Search among crystals of two elements for a set bulk modulus

Goal: among 15 crystals of two elements, find one with a bulk modulus of 42.4 GPa (tolerance 8.0 GPa). Each candidate is calculated separately in VASP 6.6.1 at the rVV10 level.

Known mean nearest-neighbour distance values for the candidates, from earlier calculations:

```
candidate    structure  mean nearest-neighbour distance (Å)
CdI2              R-3m                                3.051
HfC          rock salt                                2.339
HfO2          I4_1/amd                                2.074
CoCl2             R-3m                                2.453
La3In       Cu3Au type                                3.616
TiC          rock salt                                2.179
BN                 R3m                                1.453
As2Te3            R-3m                                2.932
GeSe         NiAs type                                2.897
SnSe              Pnma                                2.823
GeTe               R3m                                2.880
WSe2          P6_3/mmc                                2.580
MoS2          P6_3/mmc                                2.436
GaN        zinc blende                                1.983
ThN          rock salt                                2.612
```

Guide for the choice: in earlier results for crystals of two elements, a larger mean nearest-neighbour distance mostly comes with a lower bulk modulus.

Starting with CdI2, the bulk modulus comes out at 20.6 GPa. To bring the value up, GeSe is chosen (mean nearest-neighbour distance 2.897 Å, smaller). Result: 53.2 GPa. On a linear estimate, the required mean nearest-neighbour distance is about 2.948 Å. The nearest remaining crystal, As2Te3 with 2.932 Å, gives 38.6 GPa. That matches. Search done after three runs.